Tuning the maximum zone-centre phonon frequency without LO shift of TiAlIrRu (P4mm) through the strain along [001] under uniaxial stress

To find the strain along [001] under uniaxial stress at which TiAlIrRu (P4mm) attains a maximum zone-centre phonon frequency without LO shift of 421.8 cm⁻¹, within 2.0 cm⁻¹, we performed a series of PBEsol calculations with GPAW 26.7.0. Since runs are possible only at -1.5, 0, +1.5 and +3 %, the answer is restricted to these values.

An initial calculation at 0 % yields 415.7 cm⁻¹. The value is below the target, but a single point cannot reveal which way to move, so a further calculation at -1.5 % was performed. It gives 426.9 cm⁻¹. The target of 421.8 cm⁻¹ falls between the results obtained at -1.5 % and 0 %, which are neighbours among the available settings. Neither result is within the tolerance, however, and the search therefore found no setting. The closest is -1.5 %, which gave 426.9 cm⁻¹, while linear interpolation puts the crossing at about -0.8 %.